### Formation energy across crystals that contain lithium: finding a suitable candidate

Target: a formation energy of -2.08 eV/atom, within 0.08 eV/atom. Candidates: 10 crystals that contain lithium. Method: PBEsol in VASP, one crystal per run.

The table below lists the mean nearest-neighbour distance of each candidate, taken from earlier calculations.

| candidate | structure | mean nearest-neighbour distance (Å) |
|---|---|---|
| Li2AlGaO4 | Pc | 1.84 |
| LiAlSn2O6 | R3 | 1.97 |
| Li4NiPdAs4 | C2/m | 2.52 |
| Ca3LiRuO6 | R-3c | 2.07 |
| LiCoO2 | P6_3mc | 1.94 |
| BaLi4La | F-43m | 3.28 |
| Li2Sc2Te3Se | R3m | 2.66 |
| LiMgPdSb | F-43m | 2.80 |
| LiAgO2 | R-3m | 2.17 |
| SrLiAs | P-6m2 | 2.78 |

Earlier results for crystals that contain lithium show that those with a larger mean nearest-neighbour distance mostly have a higher formation energy. We use this to guide the choice of the next candidate. Starting with LiMgPdSb, we obtain -0.60 eV/atom. Since the value is too high, the next choice is LiAlSn2O6, whose mean nearest-neighbour distance of 1.97 Å is smaller. It yields -2.11 eV/atom. This crystal falls within the tolerance of the target, so the search ends with it.